Which biaxial strain in the (0001) plane gives Mg4TeSeS2 (P3m1) a minimum direct gap of 1.39 eV, within 0.02 eV? Runs with PBEsol in VASP 6.6.1 are carried out until this is settled. The setup permits calculations at -2, -1, 0, +1 and +2 %, and no other values can be chosen.

A first calculation is made at −1 %. The result is 1.28 eV. This is too low. Since a single run does not show in which direction to proceed, a second run is made at 0 %. It gives 1.36 eV. The value moved toward the target without reaching it. Continuing in the same direction, +1 % gives 1.44 eV. Although the target of 1.39 eV lies between the results for 0 % and +1 %, which are adjacent among the available settings, neither is close enough. Setting 0 % comes closest, with 1.36 eV. Interpolating linearly, the target would be reached at about +0.4 %.